## Matching a wanted longitudinal speed of sound within crystals that contain molybdenum

The 11 crystals that contain molybdenum are searched for a longitudinal speed of sound of 5.404 km/s, within 0.050 km/s, by calculating one candidate at a time with MACE-MPA-0 in MACE 0.3.16.

For each candidate, the mean nearest-neighbour distance from earlier calculations is as follows.

| candidate | structure | mean nearest-neighbour distance (Å) |
|---|---|---|
| PtIrMo6 | Pm-3 | 2.55 |
| MoP2 | C2/m | 2.41 |
| ReWMo2As4P4 | P1 | 2.35 |
| Ta2Mo3 | C2/m | 2.72 |
| ZrNbMo2 | Heusler | 2.85 |
| TiMo3 | R-3m | 2.73 |
| Al2CoMo | P4/mmm | 2.52 |
| NbMo | P4/mmm | 2.79 |
| TaCo6Mo | P4/mmm | 2.54 |
| Ta2MoN3 | R32 | 2.21 |
| ZrMo2 | cubic Laves | 2.84 |

Among crystals that contain molybdenum, those with a larger mean nearest-neighbour distance have mostly had a lower longitudinal speed of sound in earlier results, and the choice of candidates follows this.

1. Starting with TiMo3 gives 6.421 km/s.
2. To bring the value down, ZrNbMo2 with a larger mean nearest-neighbour distance (2.85 Å) is calculated next: 5.237 km/s.
3. A straight line through the last two results puts the target at a mean nearest-neighbour distance of about 2.83 Å. Of those left, ZrMo2 comes nearest (2.84 Å) and gives 5.403 km/s.

With the result inside the tolerance of the target, this crystal is the one sought. The search took three runs.